The aim is to find, among 10 crystals that contain titanium, one with a density of states near the Fermi level of 1.230 states/eV per atom to within 0.050 states/eV per atom. I compute the density of states near the Fermi level for one candidate at a time using PBE in SIESTA 5.4.2.

From earlier calculations, I have the following values of volume per atom for the candidates.

| candidate | volume per atom (Å³) |
|---|---|
| Ti2MnFe (P4/mmm) | 13.175 |
| Sc3TiN4 (Pm-3m) | 10.959 |
| TiIrSi2 (P2_1/m) | 14.467 |
| TiTaMo2 (Heusler) | 16.463 |
| TiNbAl5W (P4/mmm) | 16.110 |
| Zr2Ti3N5 (I4/mmm) | 10.804 |
| HfTi3N4 (Cmmm) | 10.258 |
| TiNb7 (P2/m) | 18.060 |
| ScTi6Mo (P-6m2) | 17.695 |
| HfTiSi4 (Amm2) | 15.471 |

In earlier results for crystals that contain titanium, candidates with a larger volume per atom mostly showed a higher density of states near the Fermi level. I choose the next candidate accordingly. I start with HfTiSi4, whose density of states near the Fermi level comes out as 0.238 states/eV per atom. The value lies below the target, so I select TiNb7, with a larger volume per atom of 18.060 Å³. I find 1.541 states/eV per atom. Drawing a straight line through the two most recent results, I place the target at a volume per atom of about 17.442 Å³. Among those left, ScTi6Mo (17.695 Å³) lies nearest and gives 1.368 states/eV per atom. The result exceeds the target. I therefore choose TiTaMo2, whose volume per atom is smaller at 16.463 Å³, and obtain 1.221 states/eV per atom. This crystal matches the target of 1.230 states/eV per atom within the tolerance, so it is the one I was looking for. The search took four runs.